The density of Pb6Te2SeS3 (C2/m) depends on the biaxial strain in the (100) plane, and the task is to find the setting at which it equals 8.015 g/cm³ within 0.010 g/cm³. All calculations use PET-OMAD-S in UPET. For this question, the available settings are -1, -0.5, 0, +0.5 and +1 %. Runs at any setting in between cannot be made.

The first calculation, at 0 %, gives 8.086 g/cm³. So far the value is too high. Since stretching a crystal usually lowers its density, the next setting should lie on the side that corrects this, and +1 % was chosen. It gave 7.990 g/cm³.

The runs at 0 % and +1 % fall on either side of the target, and so +0.5 %, lying between them, is chosen next. It yields 8.038 g/cm³. The closest result is that of +0.5 %, with 8.038 g/cm³. It belongs to one of the two neighbouring settings +0.5 % and +1 %, whose results enclose the target of 8.015 g/cm³ without either falling within the tolerance. A straight line between them reaches the target at about +0.74 %.

Each of the runs mentioned above is listed in the table that follows, in the order of calculation.

| strain (%) | density (g/cm³) |
|---|---|
| 0 | 8.086 |
| 1 | 7.990 |
| 0.5 | 8.038 |